This memo tracks a search: for MnFeNi2 (Pmmm), what biaxial strain in the (001) plane brings the maximum atomic spin moment to 2.775 μB within 0.009 μB? Each run uses AM05 in VASP 6.6.1. The geometries were taken as relaxed with PBEsol, a different method from the one used for these results. For this study, runs are limited to -2, -1, 0, +1 and +2 %, with nothing in between.

At 0 %, the first result is 2.844 μB.

That is too high, and one run does not show which way to move, so the second run goes at -2 %. It gives 2.757 μB.

We now have the target bracketed by -2 % and 0 %. Next is -1 %, between them, giving 2.801 μB.

The search ends without a match. -2 % and -1 % are neighbouring settings whose results bracket 2.775 μB, yet both miss the tolerance. Best available: -2 %, with 2.757 μB. Interpolating linearly between them gives about -1.6 %.